We look for the biaxial strain in the (110) plane that brings the mean nearest-neighbour distance of Ga4AsPN2 (I-42m) to 2.1371 Å, with a tolerance of 0.0010 Å. The calculations use PET-MAD-S 1.6 as implemented in UPET. The choice is restricted to the settings 0, +1, +2 and +3 %, since runs are possible at these values only.

At 0 %, the starting point, the result is 2.1210 Å. It is well established that stretching a crystal usually moves its atoms apart. With the current value too low, the sensible next choice is +1 %, and it yields 2.1279 Å. From a linear estimate based on the last two runs, the target lies at about +2.3 %. Running at +2 %, the nearest available setting, yields 2.1340 Å. Going the right way, but not yet far enough, we take the next run at +3 % and obtain 2.1397 Å. Between +2 % and +3 %, which sit next to each other among the available settings, the result crosses the target of 2.1371 Å. Neither one falls within the tolerance, though, so the search stops without a match. +3 % comes closest with 2.1397 Å, and a straight line between the two would hit the target near +2.5 %.